# Which of the crystals that contain mercury has the formation energy we want

Calculations with PBEsol in SIESTA 5.4.2, made one candidate at a time, are used to find which of 10 crystals that contain mercury reaches a formation energy of −0.377 eV/atom, within 0.020 eV/atom.

The table that follows sets out the mean nearest-neighbour distance for each candidate, taken from earlier calculations.

```json
[
  {"candidate": "Zr4CoHg", "structure": "I422", "mean nearest-neighbour distance (Å)": 2.77},
  {"candidate": "Ta2HgMo", "structure": "Heusler", "mean nearest-neighbour distance (Å)": 2.83},
  {"candidate": "CdHg4Te4S", "structure": "Imm2", "mean nearest-neighbour distance (Å)": 2.72},
  {"candidate": "AlCdCuHgSe4", "structure": "I-4", "mean nearest-neighbour distance (Å)": 2.46},
  {"candidate": "HgCdSe2", "structure": "R3m", "mean nearest-neighbour distance (Å)": 2.63},
  {"candidate": "K4HgP2", "structure": "R-3m", "mean nearest-neighbour distance (Å)": 2.89},
  {"candidate": "NiHgF3", "structure": "cubic perovskite", "mean nearest-neighbour distance (Å)": 2.14},
  {"candidate": "Zn2Cd2HgSe5", "structure": "Cm", "mean nearest-neighbour distance (Å)": 2.55},
  {"candidate": "Cd2Hg6Se3S5", "structure": "P3m1", "mean nearest-neighbour distance (Å)": 2.58},
  {"candidate": "HgZnTe2", "structure": "Pm", "mean nearest-neighbour distance (Å)": 2.67}
]
```

Previous results for crystals that contain mercury suggest a useful rule: where the mean nearest-neighbour distance is larger, the formation energy is mostly higher too. The search makes use of this.

We start with NiHgF3, which gives −1.472 eV/atom.

Since the value is below the target, a crystal with a larger mean nearest-neighbour distance comes next. HgZnTe2, whose mean nearest-neighbour distance is 2.67 Å, yields −0.037 eV/atom.

A straight line through the last two results puts the target at a mean nearest-neighbour distance of about 2.54 Å. The nearest of the remaining candidates is Zn2Cd2HgSe5, at 2.55 Å, and it gives −0.501 eV/atom.

A straight line through the last two points suggests a mean nearest-neighbour distance near 2.58 Å. Of those left, Cd2Hg6Se3S5 (2.58 Å) comes closest, and yields −0.366 eV/atom.

That settles it: this is the crystal that meets the target of −0.377 eV/atom.